**Searching crystals that contain gold for a given elastic constant C12**

Which of these 11 crystals that contain gold has an elastic constant C12 of 64.3 GPa, within 4.0 GPa? We find out by calculating one candidate after another with PBEsol in SIESTA 5.4.2.

Here is the formation energy of each candidate, known from earlier calculations:

```
candidate      structure  formation energy (eV/atom)
NbAu3Te3Se           R3m                     −0.1014
ZrAlAu      half-Heusler                     −0.5544
Mg2AlAuTe4         I-42m                     −0.4629
MgAuSb      half-Heusler                     −0.3754
Nb3Au              Pm-3n                     −0.1122
LuAuSn      half-Heusler                     −0.7972
AgAu2Sn           P4/mmm                     −0.0838
MgAuSn      half-Heusler                     −0.4076
CuAu3         Cu3Au type                     −0.0154
AgAu3         Cu3Au type                     −0.0487
AuHg           NiAs type                      0.0795
```

In earlier results for crystals that contain gold, formation energy and elastic constant C12 mostly rise together: a higher formation energy, a higher elastic constant C12. That tells us where to look.

First candidate: AgAu2Sn. Its elastic constant C12 comes out at 116.5 GPa. Since that is too high, we pick a crystal with a lower formation energy, namely MgAuSn at −0.4076 eV/atom. It gives 57.9 GPa. The last two results, on a straight line, point to a formation energy of about −0.3722 eV/atom. MgAuSb is closest with −0.3754 eV/atom and gives 64.8 GPa. This is the crystal that was sought, with a value matching 64.3 GPa.